The search varies the strain along [001] under uniaxial stress until the volume per atom of CoNi3Ge4 (Pm) matches 12.98 Å³ within 0.01 Å³, using PBEsol in GPAW. Runs are possible at -3, -2, -1 and 0 % only.

The initial setting is -3 %, and the result is 12.90 Å³. The value so far is too low. Since stretching a crystal usually gives it more volume, the search moves to -1 %, which gives 12.98 Å³. This meets the target: -1 % gives 12.98 Å³, after two runs.